To identify which of 9 sheets that contain lead has an energy above the bulk of 0.188 J/m², within 0.007 J/m², candidates are calculated singly with r2SCAN+D3(BJ) in VASP. The table lists the mean nearest-neighbour distance of the candidates, as obtained in earlier calculations.

| candidate | form | mean nearest-neighbour distance (Å) |
|---|---|---|
| PbO | single layer | 2.22 |
| PbI2 | 2 layers | 3.24 |
| Ga2GePbTe2 | 2 layers | 2.59 |
| HgPbTe2 | 3 layers | 2.89 |
| PbF4 | 2 layers | 2.04 |
| HgPbSe2 | 3 layers | 2.70 |
| SnPbI6 | single layer | 2.93 |
| CdPbTe2 | 2 layers | 2.88 |
| ZrPbBr6 | 3 layers | 2.69 |

As a guide, earlier data on sheets that contain lead show that the energy above the bulk is mostly lower for those whose mean nearest-neighbour distance is larger.

First, PbF4 is calculated. Its energy above the bulk is 0.387 J/m². Since the value exceeds the target, a crystal with a larger mean nearest-neighbour distance is chosen next. This is SnPbI6, at 2.93 Å, which gives 0.183 J/m². This lies inside the tolerance, which identifies this crystal as the one sought.